At which pressure does the lattice parameter b of LaGa2Ni (Cmmm) reach 17.0792 Å, within 0.0200 Å? Calculations with PBEsol in VASP 6.6.1 answer this. Runs are possible only at 0, 3, 6, 9 and 12 GPa.

We begin at 0 GPa and get 17.4533 Å. The value so far is too high. We know that pressure usually shortens the lattice parameters. So the next setting is 3 GPa. It gives 17.3113 Å.

From the last two runs, a straight line puts the target at about 7.9 GPa. The nearest setting is 9 GPa. There we get 17.0762 Å. This meets the target 17.0792 Å. No further runs are needed.